**Screening single layers that contain bromine for a target electron affinity**

Task: among 13 single layers that contain bromine, find one with an electron affinity of 5.40 eV, within 0.08 eV. Method: rev-vdW-DF2. Program: VASP 6.6.1. One candidate per run.

Table: mean nearest-neighbour distance for each candidate, from earlier calculations.

```
candidate,mean nearest-neighbour distance (Å)
CrBrO,2.14
Cd3Br4Cl2,2.73
Ge2BrN,2.18
CrSBr,2.42
NiSnBr6,2.55
Cu2ReBr6,2.39
BiBr3,2.89
BiBrO,2.62
CoNiBr4,2.54
Al2InTlBr8,2.63
InBr,3.02
WBr2O2,2.09
PbBr2,3.06
```

Guide for the search: in earlier results for single layers that contain bromine, the electron affinity is mostly smaller where the mean nearest-neighbour distance is larger.

BiBr3 is calculated first. The electron affinity is 4.41 eV. The last result is too low, so the search moves to a smaller mean nearest-neighbour distance. CoNiBr4 (2.54 Å) gives 5.95 eV. A linear estimate places the target near a mean nearest-neighbour distance of 2.67 Å. The next candidate is Al2InTlBr8 (2.63 Å), the closest of those remaining, with a result of 3.86 eV. A straight line through the last two results puts the target at a mean nearest-neighbour distance of about 2.56 Å. Closest among those left is NiSnBr6 (2.55 Å), which gives 5.40 eV. It matches 5.40 eV within the tolerance. The search ends with this crystal.